We sought the biaxial strain in the (010) plane at which the in-plane stress of Sc2AlIn3N6 (P1) reaches 1.90 GPa, within 0.20 GPa, using CHGNet 0.3.0 calculations in the chgnet package. Runs are available at -1.5, -0.75, +0.75 and +1.5 % and at no other settings.

We began at -0.75 %, which yields -0.90 GPa. Because more stretching needs more tensile stress, a result that is too low points towards +0.75 %. The calculation at that setting gives 0.98 GPa. The last two values, joined by a straight line, point to about +1.48 %. Since +1.5 % is the closest available setting, it was used next and gives 1.91 GPa. As this falls within the tolerance, the search stops, having taken three runs in total.